We sought which of 13 crystals of three elements has a maximum zone-centre phonon frequency without LO shift of 339.1 cm⁻¹, within 10.0 cm⁻¹, calculating the maximum zone-centre phonon frequency without LO shift one candidate at a time with LDA in SIESTA 5.4.2. For each candidate, the table below gives the bulk modulus obtained in earlier calculations.

```
candidate  structure  bulk modulus (GPa)
GaAlSb2        P-4m2                56.1
InAlSb2        P-4m2                52.5
TiMoN2         P-3m1               359.2
Sc2CN           R-3m               196.5
In4Se3S         P3m1                34.4
NaTaO2      P6_3/mmc               183.0
TaNbGe2       P4/mmm               166.0
ZnSnO3           R32               186.6
Al2BiAs        P-4m2                57.4
ScInN2          P3m1               143.0
AlGaS3           R32               103.1
Ga2CS           P3m1                98.5
MoTeSe           R3m                55.3
```

Since earlier results for crystals of three elements show that a higher bulk modulus mostly goes with a higher maximum zone-centre phonon frequency without LO shift, the candidates are chosen with this in mind. We began with MoTeSe, whose maximum zone-centre phonon frequency without LO shift comes out as 322.9 cm⁻¹. Being too low, this led us to a candidate with a higher bulk modulus, namely Al2BiAs (57.4 GPa), for which the calculation gives 346.0 cm⁻¹. With this result, the search has found the crystal it was looking for, after two runs.